## Selecting from crystals that contain silicon by minimum direct gap

Using VASP 6.6.1 with SCAN, the workflow calculates the minimum direct gap of 15 crystals that contain silicon one by one until it finds a value of 3.69 eV, within 0.20 eV.

Earlier calculations already provide the mean nearest-neighbour distance for every candidate, and these values are collected in the following table.

| candidate | structure | mean nearest-neighbour distance (Å) |
|---|---|---|
| Si7Ge | P-4m2 | 2.356 |
| SiO2 | P3_221 | 1.609 |
| Si2N2O | Cmc2_1 | 1.660 |
| Si4GeC5 | P3m1 | 1.891 |
| Mg4HfSiO8 | C2/m | 1.890 |
| SiC3 | P-4m2 | 1.689 |
| ZrSiO4 | Pmn2_1 | 1.856 |
| HfNiSi | half-Heusler | 2.476 |
| Si4Ge5Sn | I-4m2 | 2.432 |
| SiO2 | P6_222 | 1.606 |
| HfSi2SnO8 | Cmmm | 1.835 |
| Si3GeSnC3 | C2 | 1.987 |
| SiGe3 | P3m1 | 2.422 |
| TiSiC2 | P3m1 | 1.913 |
| Si3As4 | P-43m | 2.394 |

In earlier results for crystals that contain silicon, crystals whose mean nearest-neighbour distance is larger mostly have a minimum direct gap that is smaller, which serves as a guide for the selection. Beginning with Si3As4, the workflow obtains a minimum direct gap of 0.81 eV. This is too low, so the next candidate should have a smaller mean nearest-neighbour distance. The choice is Si3GeSnC3, whose mean nearest-neighbour distance is 1.987 Å, and it gives 0.65 eV. Against the rule of thumb, the result for Si3GeSnC3 lies further from the target than before, so the mean nearest-neighbour distance does not account for everything. The search proceeds. With the last result too low, SiO2 (P6_222) is chosen next for its smaller mean nearest-neighbour distance of 1.606 Å. Its calculation gives 6.43 eV. From the last two points, a linear estimate suggests a mean nearest-neighbour distance of roughly 1.787 Å. The candidate nearest to this is HfSi2SnO8, with 1.835 Å, and its result is 3.62 eV. HfSi2SnO8 meets the target of 3.69 eV with 3.62 eV, after four runs.